Calculations with LDA in CP2K 2026.2 are used to find the thickness of a film with (110) faces that gives ZnTe (zinc blende) a mean nearest-neighbour distance of 2.5675 Å, with a tolerance of 0.0020 Å. Runs are available at 4.3, 8.6, 12.8 and 17.1 Å and at no intermediate or further settings.

The run at 12.8 Å is the first and gives 2.5784 Å. The value is above the target, and the direction of change is not yet known, so a second run is done at 4.3 Å, giving 2.5393 Å.

The target lies between the results at 4.3 Å and 12.8 Å, so the next run is at 8.6 Å, between them. It gives 2.5680 Å. This meets the target within the tolerance. The search stops here, with three runs made in total.